# Searching crystals that contain lithium for a target minimum direct gap

Question: which of 15 crystals that contain lithium has a minimum direct gap of 4.22 eV, within 0.20 eV? The minimum direct gap is calculated one candidate at a time with PBE in FLEUR.

The mean atomic mass is already known for every candidate:

```
candidate           structure  mean atomic mass (u)
LiNbO3                   Cmcm                  29.6
Li2ZrWO6                   R3                  38.5
Li4InAg3S4              P-43m                  49.5
LiAlO2                   R-3m                  16.5
Na2LiSbI6                P4/m                  93.6
LiBr                NiAs type                  43.4
Li2TaNbO6                 R-3                  38.4
Li2PdH4                I4/mmm                  17.8
LiYO2                  P2_1/c                  32.0
LiCl                 wurtzite                  21.2
Li2TaSbO6                  R3                  41.3
Li2TaSbO6                P4/m                  41.3
SrLi4Se2Br2            P4/mmm                  48.1
K4Li2AsP                 Amm2                  34.5
CaLiF3       cubic perovskite                  20.8
```

In earlier results for crystals that contain lithium, mean atomic mass and minimum direct gap mostly move in opposite directions: a higher mean atomic mass goes with a smaller minimum direct gap. The next candidate is chosen on that basis.

Starting with Li2TaSbO6 (P4/m): 2.44 eV. The result is too low. Moving to a lower mean atomic mass, CaLiF3 at 20.8 u gives 6.60 eV. A straight line through the last two results puts the target at a mean atomic mass of about 32.5 u. Nearest remaining: LiYO2 (32.0 u), which gives 4.21 eV. The result is close enough to 4.22 eV, and the search ends with this crystal.